The aim is to find the pressure at which RuSi (P2_13) has a change in volume per atom of -1.87 %, within 0.09 %. Each run is a PBEsol calculation in VASP 6.6.1. Calculations are limited to 1.5, 3, 4.5 and 6 GPa.

The search begins at 1.5 GPa, which gives -0.64 %. Too high at the extreme setting, so the next run moves inward. At 3 GPa the result is -1.25 %. A linear estimate from the last two runs puts the target near 4.5 GPa. The next run is at 4.5 GPa, the closest setting available, and gives -1.83 %. That meets the target of -1.87 %. Search complete.